# Matching a target formation energy within a set of crystals that contain cadmium

Using PBE in CP2K, we look for a crystal with a formation energy of −0.6494 eV/atom, within 0.0400 eV/atom, among 10 crystals that contain cadmium. The candidates are calculated one by one.

For each candidate, the mean nearest-neighbour distance is known from earlier calculations, as shown in the table.

| candidate | mean nearest-neighbour distance (Å) |
|---|---|
| Zn4CdTe2Se2S (Cm) | 2.5023 |
| Cd3Se2S (Imm2) | 2.6146 |
| CdPb3Se4 (R-3m) | 3.0321 |
| CdSb2 (Pna2_1) | 2.8537 |
| CdHg2Te2Se (P3m1) | 2.8029 |
| Zn2CdSnO4 (Pm) | 2.0739 |
| CdAs2 (Pna2_1) | 2.5307 |
| MgZnCd2TeS3 (Pm) | 2.4827 |
| Cd2PbSe3 (P-3m1) | 2.9200 |
| In2Cd3O6 (R3m) | 2.2023 |

For crystals that contain cadmium, a larger mean nearest-neighbour distance mostly goes with a higher formation energy, according to earlier results. This helps us decide which candidate to try.

First we calculate In2Cd3O6 and obtain −1.1645 eV/atom. Since we are below the target, we move to a larger mean nearest-neighbour distance and try Cd3Se2S, with a mean nearest-neighbour distance of 2.6146 Å. This gives −0.6336 eV/atom. That is close enough to the target of −0.6494 eV/atom, so the search ends with this crystal after two runs.